Among 9 crystals that contain nitrogen, we look for a minimum direct gap of 4.862 eV with a tolerance of 0.100 eV. The minimum direct gap of each candidate is calculated with HLE17 in VASP 6.6.1, one at a time. Before these calculations, the structures had been relaxed with HSE06, which is a different method.

The following table shows each candidate with its known mean atomic mass.

\begin{tabular}{lr}
\hline
candidate & mean atomic mass (u) \\
\hline
HfPbN2 (P4/nmm) & 103 \\
SbNO (I2\_12\_12\_1) & 51 \\
ScBN2 (P3m1) & 21 \\
BaHfN2 (P4/nmm) & 86 \\
YN (rock salt) & 51 \\
SrZrN2 (R-3m) & 52 \\
TaNO (P2\_1/c) & 70 \\
BN (wurtzite) & 12 \\
CaHfN2 (P4/nmm) & 62 \\
\hline
\end{tabular}

Earlier results for crystals that contain nitrogen show that those with a higher mean atomic mass mostly have a smaller minimum direct gap. This rule guides the choice of the next candidate.

The first calculation is for SbNO and gives 2.008 eV. This is too low, so the next candidate should have a lower mean atomic mass. We take ScBN2, whose mean atomic mass is 21 u. It gives 2.655 eV. Too low. Following the rule of thumb, we pick BN, with a lower mean atomic mass of 12 u. The result is 9.414 eV. No crystal was found. To see why the search stops, compare two facts. First, the results so far and the search rule require a mean atomic mass between 12 u and 21 u. Second, none of the candidates not yet tried lies in that range. The result nearest to the range was 2.655 eV, for ScBN2.